### A wanted phonon-limited electron mobility at 300 K normal to the strained plane for ZnO (wurtzite) by adjusting the biaxial strain in the (0001) plane

Calculations with PBEsol in Quantum ESPRESSO are used to find the biaxial strain in the (0001) plane at which the phonon-limited electron mobility at 300 K normal to the strained plane of ZnO (wurtzite) equals 278.86 cm²/(V s) within 2.00 cm²/(V s). Mobilities combine HSE06 bands (VASP) with GGA electron–phonon couplings (Quantum ESPRESSO). The choice is limited to -1, 0, +1 and +2 %, since calculations are possible at these settings and at no others.

At +2 %, the first calculation gives 232.84 cm²/(V s).

The search began at the limit of the available settings, and the result there was too low. With only one direction left open, the next run took 0 % and returned 265.45 cm²/(V s).

The last two runs, joined by a straight line, point to about -0.8 %. At -1 %, the nearest available setting, the result is 279.05 cm²/(V s).

This is within the tolerance. The search is complete after three runs.